Searching among crystals that contain scandium for a given band gap

The task is to find which of 15 crystals that contain scandium has a band gap of 4.35 eV, within 0.20 eV. The band gap is calculated for one candidate at a time, with RPBE in GPAW 26.7.0. The crystal structures had been relaxed beforehand with a different method, PBE. For each candidate, the mean atomic mass is known in advance, as the following table shows.

```json
[
  {"candidate": "LuSc2AlO6", "structure": "R3", "mean atomic mass (u)": 39},
  {"candidate": "ScGa2BP4", "structure": "Pm", "mean atomic mass (u)": 40},
  {"candidate": "Sc2GaN3", "structure": "Immm", "mean atomic mass (u)": 34},
  {"candidate": "Sc2Si2O7", "structure": "C2/m", "mean atomic mass (u)": 23},
  {"candidate": "Sc2AlN3", "structure": "Immm", "mean atomic mass (u)": 26},
  {"candidate": "La2LuScO6", "structure": "Pm", "mean atomic mass (u)": 59},
  {"candidate": "Sc2GeTe2Se2", "structure": "Imm2", "mean atomic mass (u)": 82},
  {"candidate": "Sr2ScBiO6", "structure": "P4/mmm", "mean atomic mass (u)": 53},
  {"candidate": "Sc5AlN6", "structure": "P31m", "mean atomic mass (u)": 28},
  {"candidate": "ScInSi2O7", "structure": "C2", "mean atomic mass (u)": 30},
  {"candidate": "Sc3InO6", "structure": "Cm", "mean atomic mass (u)": 35},
  {"candidate": "Sc2Te2Se", "structure": "P-6m2", "mean atomic mass (u)": 85},
  {"candidate": "ScTaInC", "structure": "P-6m2", "mean atomic mass (u)": 88},
  {"candidate": "YScAl2O6", "structure": "R32", "mean atomic mass (u)": 28},
  {"candidate": "YScInN3", "structure": "P-3m1", "mean atomic mass (u)": 48}
]
```

For crystals that contain scandium, earlier results indicate that the mean atomic mass and the band gap mostly move in opposite directions, with a higher mean atomic mass going with a smaller band gap. We let this guide the search.

The search starts with Sc5AlN6, for which the result is 0.82 eV.

As this falls short, the next choice is Sc2Si2O7, whose mean atomic mass of 23 u is lower, and its result is 4.38 eV.

We have therefore found the crystal in question and can stop here.